**Finding the biaxial strain in the (001) plane at which Si2GeSn (Pmm2) reaches a target density**

To locate the biaxial strain in the (001) plane at which Si2GeSn (Pmm2) attains a density of 4.15 g/cm³ within 0.01 g/cm³, we performed PBEsol calculations in GPAW at several settings. Within the present set of calculations, the setting can take only the values 0, +1.5, +3 and +4.5 %, and values in between are not accessible.

A first calculation at 0 % gives a value of 4.29 g/cm³. As the current result is too high and stretching a crystal usually lowers its density, the search continues on the side this indicates, with +3 %. That run gives 4.16 g/cm³. The result therefore agrees with the target of 4.15 g/cm³ within the tolerance, and no further runs are needed.